**Finding a crystal with a chosen shear modulus among crystals with the Heusler structure**

Here we search 9 crystals with the Heusler structure for a shear modulus of 49.9 GPa within 1.0 GPa. We run LDA calculations in GPAW, one candidate after the other.

The following table gives the mean nearest-neighbour distance for each candidate, as obtained in earlier calculations.

```
candidate  mean nearest-neighbour distance (Å)
Ru2SiGe                                  2.546
HfZnCu2                                  2.606
MgNi2Sn                                  2.603
ScPd2Sn                                  2.784
ZrZnCu2                                  2.621
ScGaCu2                                  2.612
MgZnCu2                                  2.553
Al2NiCu                                  2.489
TiZnCu2                                  2.525
```

Earlier results for crystals with the Heusler structure suggest a trend: a larger mean nearest-neighbour distance usually comes with a lower shear modulus. The choice of candidates follows this trend.

Our first calculation is for ScGaCu2, with a result of 48.4 GPa. The result is below the target, so the next candidate should have a smaller mean nearest-neighbour distance. We take HfZnCu2, whose mean nearest-neighbour distance is 2.606 Å, and get 49.6 GPa. This crystal meets the target of 49.9 GPa within the tolerance, so it is the one we were looking for. The search took two runs.